At which pressure does the lattice parameter c of ZnSnO2 (P4mm) reach 4.10 Å, within 0.03 Å? r2SCAN+rVV10 calculations in the unnamed code answer this. The set of possible settings consists of 0, 1.5, 3, 4.5 and 6 GPa and nothing in between.

The first run, at 0 GPa, gives 4.57 Å. The current result is too high. We use the fact that pressure usually shortens the lattice parameters and choose 1.5 GPa as the next setting. This run gives 4.36 Å. A straight line through the last two runs reaches the target at about 3.4 GPa. The nearest available setting, 3 GPa, gives 4.22 Å. The linear estimate from the last two runs points to about 4.3 GPa. We run at 4.5 GPa, the closest available setting, and obtain 4.11 Å. With this run the target 4.10 Å is met within the tolerance. The search is complete after four runs.